### Finding the pressure at which GeSn2C (P-4m2) reaches a target mean nearest-neighbour distance

The mean nearest-neighbour distance of GeSn2C (P-4m2) is to reach 2.2696 Å, within 0.0020 Å, by a suitable choice of pressure. Calculations with LDA in CP2K find it. We may compute the crystal at 0, 1.5, 3 and 6 GPa and at no other setting.

Run 1, at 0 GPa, gives 2.3179 Å. The value is too high. We know that pressure usually brings the atoms closer together, so 1.5 GPa is the setting to try, and it yields 2.3045 Å.

Drawing a straight line through the last two points puts the target near 5.4 GPa. We run the nearest setting, 6 GPa, and get 2.2701 Å. This lies within the tolerance, so the search ends after three runs.

The following table summarizes every run described above, in order.

```
pressure (GPa)  mean nearest-neighbour distance (Å)
0                                            2.3179
1.5                                          2.3045
6                                            2.2701
```